The question here is which of the 15 crystals that contain scandium comes to a volume per atom of 27.735 Å³, to within 0.800 Å³. Calculations are done one candidate at a time, with rVV10 in the unnamed code. The candidates and their previously known mean atomic mass are listed here.

| candidate | structure | mean atomic mass (u) |
|---|---|---|
| ScBN2 | C2/m | 21 |
| Sc3BiTe2Se4 | Cm | 91 |
| ScGeSnSbSe3S2 | P3m1 | 73 |
| Sc2GeTe2S2 | R3m | 69 |
| ScBN2 | Cm | 21 |
| ScBN2 | P-3m1 | 21 |
| ScAl2B3N6 | P-6m2 | 18 |
| Sc2TeSeS | Cm | 66 |
| Sc5SbTe7Se2 | P3m1 | 93 |
| ScNbPb2F6 | Amm2 | 67 |
| ScPbPCl2 | P-6m2 | 71 |
| ScBP2 | P-3m1 | 29 |
| ScTaPb2O6 | Pmm2 | 74 |
| ScGeSnSbS5 | P3m1 | 58 |
| Sc2TeSe2 | R-3m | 75 |

Earlier results for crystals that contain scandium show that those with a higher mean atomic mass mostly have a larger volume per atom, and this guided the choice of candidates. A first calculation for Sc2GeTe2S2 returns 26.278 Å³. As the result falls short of the target, the next candidate has a higher mean atomic mass. ScTaPb2O6 (74 u) yields 14.108 Å³. Against expectation, ScTaPb2O6 took the result away from the target. Clearly more than mean atomic mass is involved. The search proceeds with the remaining candidates. With the result too low, the next choice is Sc3BiTe2Se4, which has a higher mean atomic mass (91 u). The calculation gives 27.981 Å³. The result lies within the tolerance, which makes this the crystal being looked for.